**Matching a target minimum direct gap within a set of single layers that contain sulfur**

Which of 11 single layers that contain sulfur has a minimum direct gap of 2.617 eV, within 0.080 eV? To find out, we calculate the minimum direct gap for one candidate after another with LDA in VASP 6.6.1.

The table below collects the mean nearest-neighbour distance for every candidate, taken from earlier calculations.

| candidate | mean nearest-neighbour distance (Å) |
|---|---|
| GaS | 2.3083 |
| Mo2Se3S | 2.4419 |
| TiSeS | 2.4219 |
| PtSeS | 2.4163 |
| Al2SeS | 2.3656 |
| In4TeSe2S | 2.6001 |
| Hf2SnSe3S3 | 2.5372 |
| ZrHf2Se3S3 | 2.5519 |
| BiSb3S6 | 2.6522 |
| NbSI2 | 2.4974 |
| PtS2 | 2.3664 |

The choice is guided by a pattern seen in earlier results for single layers that contain sulfur: a larger mean nearest-neighbour distance mostly comes with a smaller minimum direct gap. Starting with In4TeSe2S, the minimum direct gap is 1.417 eV. Below target. The next choice is Mo2Se3S, with a smaller mean nearest-neighbour distance of 2.4419 Å. Its result is 1.630 eV. Because the result is too low, we choose GaS next, whose mean nearest-neighbour distance of 2.3083 Å is smaller. Its value is 2.919 eV. From a straight line through the previous two points, the target should correspond to a mean nearest-neighbour distance near 2.3396 Å. Al2SeS, with 2.3656 Å, is the closest candidate left and comes out at 2.621 eV. With this result the search is complete, as this crystal is the one we set out to find.